Tuning the density of TaNbCN (Pmm2) by biaxial strain in the (010) plane

I now ask what biaxial strain in the (010) plane brings the density of TaNbCN (Pmm2) to 11.25 g/cm³, allowing a tolerance of 0.04 g/cm³. To find out, I carried out a series of PBEsol calculations in Quantum ESPRESSO. Calculations are available only at the following settings: -1.2, 0, +1.2 and +2.4 %.

A first calculation at 0 % yields 11.37 g/cm³. The value so far is too high. Since stretching a crystal usually lowers its density, I move to +2.4 %, which gives 10.99 g/cm³. From the last two runs, a linear estimate puts the target at roughly +0.8 %. At +1.2 %, the nearest available setting, the result is 11.18 g/cm³. Between 0 % and +1.2 %, which are adjacent among the available settings, the result passes through 11.25 g/cm³, but neither setting gives a value within the tolerance. I therefore report +1.2 % as the closest, with 11.18 g/cm³. Linear interpolation places the target at about +0.8 %.